Among 15 crystals of three elements, which has a volume per atom of 15.0 Å³, within 0.9 Å³? To find out, we calculated the volume per atom of one candidate at a time with PBE in the unnamed code. The mean atomic mass of every candidate is known in advance and is listed below.

| candidate | mean atomic mass (u) |
|---|---|
| In2AuSb3 (P-3m1) | 131.98 |
| Cs2SnCl6 (Fm-3m) | 66.36 |
| ReTeS (F-43m) | 115.29 |
| Ag3AuSn4 (C2/m) | 124.43 |
| Cs3YbF6 (Fm-3m) | 68.58 |
| La2PN (R-3m) | 80.70 |
| InCuO2 (Pna2_1) | 52.59 |
| Si4Ge5Sn (I-4m2) | 59.42 |
| TaSiC2 (P3m1) | 58.26 |
| DyGaO3 (R3c) | 56.04 |
| Ge2Sn5C5 (Cm) | 66.57 |
| MgHfSi (P6_3/mmc) | 76.96 |
| SrBe3O4 (P-62c) | 22.33 |
| TiPtSn (half-Heusler) | 120.55 |
| Sr3SiSe (P3m1) | 73.98 |

In earlier results for crystals of three elements, the mean atomic mass and the volume per atom mostly rise together, so that a higher mean atomic mass goes with a larger volume per atom. We use this to pick candidates.

1. The search begins with La2PN. Its volume per atom is 22.8 Å³.
2. Since the result is too high, we moved to a lower mean atomic mass and calculated InCuO2 (52.59 u), obtaining 17.9 Å³.
3. This is above the target, so we turned to SrBe3O4, whose mean atomic mass of 22.33 u is lower. Its result is 10.4 Å³.

After three runs, the search was stopped without a match. Read together with the selection rule, the computed values point to a mean atomic mass between 22.33 u and 52.59 u, but none of the remaining candidates lies in that range. Of all results, that of InCuO2 came closest, at 17.9 Å³.